The task is to determine the biaxial strain in the (010) plane that brings the in-plane stress of SnO2 (Pbcn) to 6.22 GPa, allowing a deviation of 0.60 GPa. Each run is an LDA calculation in SIESTA. Consider only -2, -1, +1 and +2 %, since runs at any other setting are not possible here.

The run at -2 % returns -6.10 GPa. With the value too low, the next setting is chosen on the side indicated by the fact that more stretching needs more tensile stress. This is +1 %, and the result is 3.09 GPa.

From the last two runs, a linear estimate gives +2.0 %. The run at the nearest setting, +2 %, yields 6.08 GPa. Since this agrees with the target 6.22 GPa within the tolerance, the search stops here.